Which of the crystals that contain hydrogen has the Debye temperature I was after

I wanted to find, among 8 crystals that contain hydrogen, one with a Debye temperature of 462.5 K give or take 10.0 K. Each candidate was calculated in turn with PBE+D3(BJ) in VASP. The mean atomic mass is already known for every candidate, as listed below.

| candidate | structure | mean atomic mass (u) |
|---|---|---|
| CaMgHN | I4_1md | 19.85 |
| LaH2 | fluorite | 46.98 |
| CsH | CsCl type | 66.96 |
| SrCaH4 | P4/mmm | 21.96 |
| SrCaH4 | P4/nmm | 21.96 |
| LuH2 | fluorite | 59.00 |
| SrH2 | fluorite | 29.88 |
| CaH2 | fluorite | 14.03 |

Earlier results for crystals that contain hydrogen suggest that the Debye temperature is mostly lower when the mean atomic mass is higher. That guided my choice. I started with CaH2, which gives 605.6 K. Since the value is too high, the next choice is SrH2, whose mean atomic mass is higher at 29.88 u. The result is 377.4 K. That is too low. The next candidate has a lower mean atomic mass. It is SrCaH4 (P4/mmm), at 21.96 u, and it gives 457.7 K. So this is the crystal I was looking for.